**Required biaxial strain in the (001) plane for a given density of Pb2SeS (P4/mmm)**

For Pb2SeS (P4/mmm) I looked for the biaxial strain in the (001) plane that gives a density of 7.58 g/cm³, accepting a deviation of up to 0.02 g/cm³. The calculations were done with r2SCAN in GPAW 26.7.0. Runs are available only at -1.5, -0.75, 0, +0.75 and +1.5 %.

A first calculation at 0 % yields 7.79 g/cm³. It is known that stretching a crystal usually lowers its density. The value I have is too high, so I stepped to +1.5 % on the appropriate side and obtained 7.59 g/cm³. This is close enough to the target of 7.58 g/cm³, and the search ends after two runs.